Setting biaxial strain in its plane so that BiSbTe2S (single layer) has the wanted ionisation energy

We look for the biaxial strain in its plane that brings the ionisation energy of BiSbTe2S (single layer) to 5.100 eV, within 0.007 eV, calculating each setting with revPBE in SIESTA 5.4.2. The settings available for the runs are -1, -0.5, 0 and +1 %, and no others.

We start at 0 % and get 5.182 eV.

Since the value is too high and one run cannot tell the direction, we also run at −1 %. The result is 5.096 eV. The result matches the target within the tolerance, so we stop here.